Task: find the share of Al replaced by Ga at which Al2Ru (Fddd) has a lattice parameter c of 8.7214 Å, give or take 0.0030 Å. Each run uses HSE06 in VASP. The available settings are 0, 25, 50, 75 and 100 %. No others can be run.

At 100 %, the starting point, the value is 8.6815 Å.

The first setting was the outermost one available. Its value was too low. So the remaining choices all lie on one side. We try 50 % next and obtain 8.7222 Å.

This is within the tolerance, so the search ends.

Between the runs, interpolation gives about 51.0 % for exactly 8.7214 Å.